**Search among crystals that contain rubidium for a target formation energy**

Which of 11 crystals that contain rubidium has a formation energy of -1.4961 eV/atom, within 0.1000 eV/atom? To answer this, we calculated the formation energy of the candidates one at a time, with r2SCAN in the unnamed plane-wave code. As a starting point, the volume per atom of each candidate, obtained in earlier calculations, is given in the table below.

| candidate | structure | volume per atom (Å³) |
|---|---|---|
| CsRb3Pt2Cl12 | P-4m2 | 28.438 |
| Rb2KTa3O9 | P3m1 | 13.068 |
| RbSrCO3F | P-6m2 | 16.604 |
| Rb2SiI5Br | I4mm | 39.889 |
| RbKSr6 | P-6m2 | 61.927 |
| Rb5AgTe3 | P-62m | 49.210 |
| RbCd2AsSe | I-4m2 | 33.786 |
| RbNbWO6 | Imma | 15.475 |
| Rb5KF6 | C2/m | 21.777 |
| RbKW2O6 | Fm-3m | 12.289 |
| RbAuTe2 | P6_3/mmc | 33.509 |

The selection was guided by the trend seen earlier for crystals that contain rubidium, in which a larger volume per atom mostly comes with a higher formation energy.

For RbKSr6, the first candidate, the formation energy turned out to be 0.1228 eV/atom. Since the value lay above the target, the next candidate was RbCd2AsSe, which has a smaller volume per atom of 33.786 Å³, and its calculation returned -0.5715 eV/atom. This is too high, so we turned next to a crystal with a smaller volume per atom, namely Rb5KF6, whose volume per atom is 21.777 Å³. It gave -2.8792 eV/atom. Drawing a straight line through the two most recent results points to a volume per atom of roughly 28.974 Å³. Among the candidates left, CsRb3Pt2Cl12 lies closest, at 28.438 Å³, and its calculation returned -1.5009 eV/atom. With this result the sought crystal had been found, and no further candidates were examined.